# Tuning of GaB2PN2 (I-4m2) toward a target density by means of the biaxial strain in the (001) plane

The question addressed here is which biaxial strain in the (001) plane yields a density of 4.39 g/cm³ for GaB2PN2 (I-4m2), within 0.01 g/cm³. It is answered by PBEsol calculations in VASP. The set of settings for which runs are possible is limited to -1.2, 0, +1.2 and +2.4 %.

The first calculation, at 0 %, gives 4.36 g/cm³.

Because stretching a crystal usually lowers its density, and the current value is too low, the search was moved to -1.2 %. There, 4.43 g/cm³ was obtained.

The results for -1.2 % and 0 %, two adjacent settings, lie on either side of 4.39 g/cm³, and both lie outside the tolerance. 0 % gives the closest value, 4.36 g/cm³. A linear estimate between the two results places the target at about -0.5 %.